We search 15 crystals of 5 elements for a Debye temperature of 299 K, allowing 10 K. One candidate at a time is calculated with SevenNet-0 in SevenNet 0.13.0.

Previous calculations supply the mean nearest-neighbour distance for all candidates. They are collected in the following table.

| candidate | structure | mean nearest-neighbour distance (Å) |
|---|---|---|
| RbCaCO3F | P-6m2 | 1.813 |
| BaNaHfNbO6 | F-43m | 2.207 |
| ZnCd2TeSeS | Pmn2_1 | 2.574 |
| Li2MgSnSe3S | Pc | 2.489 |
| NaLiCuW2O8 | P1 | 1.925 |
| Mg3Zn2CdSe3S3 | P31m | 2.453 |
| Li4Mg2Sn2SeS7 | P1 | 2.444 |
| NaLi3H8Cl4O4 | C2/m | 1.457 |
| Zn2Ga2CdGeO8 | Cm | 1.968 |
| Ti2Al5CoCuIr | Pm | 2.533 |
| ZrSiGeSnO8 | Pmmm | 1.922 |
| Li2MgSnSe2S2 | Pc | 2.471 |
| YAl4Ga4InN10 | Pm | 2.101 |
| ZrHfTiSiO8 | P2 | 1.895 |
| KEuHfNbO6 | P4_2/mmc | 2.200 |

Earlier results for crystals of 5 elements show that those with a larger mean nearest-neighbour distance mostly have a lower Debye temperature. This guides the choice of the next candidate. We start with ZrSiGeSnO8 and obtain 625 K. Too high, so we move to a larger mean nearest-neighbour distance. For Ti2Al5CoCuIr, with 2.533 Å, the result is 295 K. This crystal is the one sought, and the search ends.